The aim is to find the strain along [11-20] under uniaxial stress at which GaAlP2 (P3m1) has a volume per atom of 21.02 Å³, within 0.02 Å³. Method: PET-OMat-S in UPET. Runs are possible only at the following settings: -1.5, -0.75, 0, +0.75 and +1.5 %.

Starting at 0 % gives 20.89 Å³. +0.75 % comes next, because stretching a crystal usually gives it more volume and the value so far is too low. It gives 20.97 Å³. The last two results, joined by a straight line, hit the target at about +1.22 %. A run at +1.5 %, the nearest setting, gives 21.05 Å³. Between +0.75 % and +1.5 % the result crosses 21.02 Å³, yet neither setting lands within the tolerance. No setting in between is available. The nearest result is 21.05 Å³, from +1.5 %. Interpolating linearly gives about +1.22 %.

Below are the runs in sequence, as described above.

| strain (%) | volume per atom (Å³) |
|---|---|
| 0 | 20.89 |
| 0.75 | 20.97 |
| 1.5 | 21.05 |